This search covers 11 crystals that contain scandium, and the aim is a band gap of 0.90 eV within 0.20 eV. Candidates are calculated one by one with MS2 in VASP 6.6.1. The table below lists the volume per atom for each candidate, taken from earlier calculations.

```
candidate          volume per atom (Å³)
Sc3InN4 (Pm-3m)                   11.76
Sc3PbB (Pm-3m)                    20.51
ScIn3N4 (Pc)                      15.38
ScGeSbTe4 (I-4m2)                 29.76
Sc2AlGaO6 (R3)                    10.39
Sc3SnC (Pm-3m)                    18.57
Y2ScInN4 (I-4m2)                  13.35
Sc2O3 (R-3c)                      11.84
ScAs (rock salt)                  20.44
Sc2AlBiO6 (R3)                    11.57
ScInN2 (R3m)                      15.12
```

Among crystals that contain scandium, a larger volume per atom has mostly gone with a smaller band gap in earlier results. The choice of candidates follows this trend.

1. First in line is Sc2O3, whose band gap is 4.63 eV.
2. The value lies above the target, so the search turns to a larger volume per atom and takes Sc3PbB, at 20.51 Å³. This gives 0.00 eV.
3. A straight line through the last two results puts the target at a volume per atom of about 18.82 Å³. Of those left, Sc3SnC comes nearest (18.57 Å³), and it gives 0.00 eV.
4. With the result too low, ScIn3N4 is chosen for its smaller volume per atom of 15.38 Å³. It yields 0.82 eV.

Thus the crystal being looked for is found after four runs.